## Adjusting the share of C replaced by S to reach a target lattice parameter a in C (R-3m)

I looked for the share of C replaced by S at which C (R-3m) has a lattice parameter a of 2.490 Å, allowing 0.002 Å either way, using rVV10 in the unnamed plane-wave code. As it stands, we can compute results at 0, 1.92, 3.57 and 6.25 % and at no other settings.

I began at 1.92 %, which gave 2.481 Å. This value is too low. As one run does not show which way to go, I tried 0 % next, which gave 2.470 Å. A linear estimate from the last two runs places the target at about 3.5 %. I ran the nearest available setting, 3.57 %, and obtained 2.489 Å. At 3.57 % the value of 2.489 Å meets the target of 2.490 Å, and the search was complete after three runs.